# Search for the biaxial strain in the (0001) plane that gives Ti (hcp) a target basal-plane Drude plasma energy

At which biaxial strain in the (0001) plane does Ti (hcp) have a basal-plane Drude plasma energy of 3.80 eV? A deviation of up to 0.02 eV is accepted. The search uses PBEsol calculations run in the unnamed plane-wave code. No runs can be made at settings other than -3.6, -2.4, -1.2 and 0 %.

At 0 %, the first run gives 3.91 eV. Step one took the extreme setting. The value came out too high. This leaves settings on a single side. -1.2 % is chosen next. The result is 3.80 eV. This value is within the tolerance around the target of 3.80 eV. The search is complete after two runs.